### Matching a wanted density within crystals of space group Cmcm

I wanted to find, among 11 crystals of space group Cmcm, one with a density of 4.0 g/cm³ give or take 0.2 g/cm³. Each candidate was calculated in turn with PBE in the unnamed plane-wave code. Here are the candidates with their known mean atomic mass:

| candidate | mean atomic mass (u) |
|---|---|
| PbTe | 167.4 |
| AlWB | 73.9 |
| BaAuS | 122.1 |
| TiSi2 | 34.7 |
| ZrSi2 | 49.1 |
| PbSe | 143.1 |
| Y | 88.9 |
| SrO | 51.8 |
| Re | 186.2 |
| PbS | 119.6 |
| La2SnO5 | 59.6 |

Among crystals of space group Cmcm, a higher mean atomic mass has mostly gone with a higher density in earlier results. I relied on that when picking candidates.

The first run, on La2SnO5, gives 5.5 g/cm³. With the value too high, the next candidate is ZrSi2, with a lower mean atomic mass (49.1 u). It yields 4.9 g/cm³. This is too high, so a crystal with a lower mean atomic mass is next: TiSi2, with 34.7 u. It gives 4.0 g/cm³. That matches 4.0 g/cm³, so this is the crystal I was after, found in three runs.